We search 9 crystals that contain aluminium for an effective hole mass of 0.370 mₑ, allowing 0.070 mₑ. The effective hole mass of each candidate is computed separately with rev-vdW-DF2 in VASP. The crystal structures had been relaxed with r2SCAN before these calculations.

Below is the band gap of each candidate, as obtained in earlier calculations.

```
candidate   structure  band gap (eV)
AlIn3N4            Pm          0.372
CsAlS2           C2/c          3.327
Al2CuAsSe2      I-4m2          0.732
AlIn3P4            Pm          1.033
Lu2ScAlO6        C2/m          3.873
AlGa3InP5         R3m          1.010
Al2BP3           P3m1          1.051
Cs2AlGaS4          C2          3.093
AlGa3InN5         R3m          0.795
```

Among crystals that contain aluminium, a larger band gap has mostly gone with a larger effective hole mass in earlier results, and the search uses this as a guide.

The first candidate is Lu2ScAlO6, and its effective hole mass comes out as 1.235 mₑ.

This is too high, so the next candidate has a smaller band gap: Cs2AlGaS4, with 3.093 eV. It gives 2.067 mₑ.

Cs2AlGaS4 did not follow the expected trend: its result lies further from the target. Other factors besides the band gap matter, and the search continues. To bring the value down, the next candidate has a smaller band gap. This is AlIn3N4 at 0.372 eV, giving 0.171 mₑ.

A linear estimate from the last two results gives a band gap of about 0.658 eV. The closest remaining candidate is Al2CuAsSe2, at 0.732 eV, which yields 0.329 mₑ.

That meets the target of 0.370 mₑ within the tolerance. The search ends here, after four runs.